## NbW (Cmmm): finding the right pressure for a target mean nearest-neighbour distance

Task: tune the pressure until NbW (Cmmm) has a mean nearest-neighbour distance of 2.748 Å, within 0.002 Å. All runs are PBE in GPAW 26.7.0. The available settings are limited to 0, 3, 6, 9 and 12 GPa, and the answer must be sought among these.

Starting point 6 GPa, result 2.767 Å. 12 GPa is the next setting to try, since the current value is too high and pressure usually brings the atoms closer together. It comes out at 2.747 Å.

This falls within the tolerance of the target, and the search ends after two runs. By interpolation between runs, 2.748 Å exactly would sit at about 11.70 GPa.